CaY (CsCl type): setting the volume per atom by strain along [110] under uniaxial stress

Calculations in UPET 0.3.1 with PET-MAD-S 1.6 are used here. They should find the strain along [110] under uniaxial stress at which CaY (CsCl type) reaches a volume per atom of 36.46 Å³, within 0.01 Å³. Each run must use one of the listed settings. These are -3, -2, -1 and 0 %.

The search begins at -3 %, with a result of 36.21 Å³. Our value is too low. Because stretching a crystal usually gives it more volume, the search moves toward -1 %. That run gives 36.35 Å³. Draw a straight line through the last two results. It hits the target at about +0.6 %. We run the nearest setting, 0 %, and get 36.46 Å³. Close enough. The target of 36.46 Å³ is reached, and the search ends after three runs.